Crystals of space group R3m: screening for a target band gap

This report follows a search among 11 crystals of space group R3m. The target is a band gap of 3.465 eV within 0.080 eV, and we calculate each candidate with HSE06 in VASP. These calculations start from structures that we relax beforehand with PBEsol.

For every candidate, the mean atomic mass is known in advance. The table lists it.

| candidate | mean atomic mass (u) |
|---|---|
| MgPbTeSe | 109.5 |
| GaBAs2 | 57.6 |
| Ga4InP5 | 54.9 |
| Al2BiAs | 84.5 |
| Hg2SeS | 128.1 |
| Cd5Te2Se2S | 100.7 |
| AgAuI2 | 139.7 |
| Hg5Te2Se2S | 144.8 |
| HfSi2N4 | 41.5 |
| Ga2In2AsP3 | 67.1 |
| Zn5Te2Se2S | 77.2 |

The search relies on earlier results for crystals of space group R3m, in which a higher mean atomic mass mostly comes with a smaller band gap.

We start with Cd5Te2Se2S, which gives 1.006 eV.

The result is too low, so we move to a crystal with a lower mean atomic mass: HfSi2N4, with 41.5 u. It gives 3.515 eV.

This is the crystal in question, and the search ends after two runs.